The question is which of 11 crystals that contain indium reaches a formation energy of -0.3034 eV/atom, to within 0.0400 eV/atom. Each candidate is calculated in turn using PBEsol in the unnamed plane-wave code. Earlier calculations give the following values of volume per atom for the candidates.

| candidate | volume per atom (Å³) |
|---|---|
| In2O3 (Pbcn) | 12.3 |
| AlGa3In2As6 (C2) | 24.4 |
| Ti3InC (Pm-3m) | 14.8 |
| TaInS2 (P-6m2) | 20.2 |
| AlGa2In3Sb6 (P3m1) | 31.7 |
| AlInSn4P2 (P-6m2) | 23.3 |
| InS (Pnma) | 22.8 |
| Ca4In4Sb3As (R3m) | 29.6 |
| AlGa2In3P6 (C2) | 22.7 |
| InAlSb2 (Pmc2_1) | 31.7 |
| Ga3In5Pd4 (P-43m) | 19.9 |

The choice was guided by earlier results for crystals that contain indium, among which those with a larger volume per atom mostly also have a higher formation energy.

1. We start with InS, which gives a formation energy of -0.4541 eV/atom.
2. The result is below the target, so we choose a crystal with a larger volume per atom, namely AlGa3In2As6 (24.4 Å³). It gives -0.2785 eV/atom.

The result matches the target of -0.3034 eV/atom within the tolerance, so this crystal is the one sought.